# Adjusting strain along [100] under uniaxial stress to reach a set band gap for Li4ZrS3O (Cmc2_1)

Task: find the strain along [100] under uniaxial stress at which the band gap of Li4ZrS3O (Cmc2_1) reaches 2.583 eV, within 0.005 eV. Calculations use PBE in Quantum ESPRESSO. No settings other than -1.6, -0.8, 0, +0.8 and +1.6 % can be run.

At 0 %, the first calculation yields 2.634 eV.

Above target. A run at -1.6 % is added to determine the direction and returns 2.681 eV.

A straight line through the two latest points meets the target near +1.74 %, so +1.6 % is chosen. Result: 2.581 eV.

The search ends at +1.6 %, where the value is 2.581 eV. Three runs were needed.